Which biaxial strain in its plane gives InBiSe3 (single layer) a minimum direct gap of 1.405 eV, within 0.009 eV? We answer this with WC calculations in FLEUR MaX-R8.1. All structures here are relaxed beforehand with PBEsol. Runs are available at 0, +0.75, +1.5 and +3 % and at no other setting, so the answer must be one of these.

At 0 %, our first run yields 1.487 eV. Our first choice is the setting at one end of the range, and the result is too high. Only one side is left to search. We continue with +0.75 %, which gives 1.454 eV. A straight line through the last two runs reaches the target at about +1.86 %. The nearest available setting is +1.5 %, which gives 1.400 eV. We are now within the tolerance, so no further run is needed. The search takes three runs in total.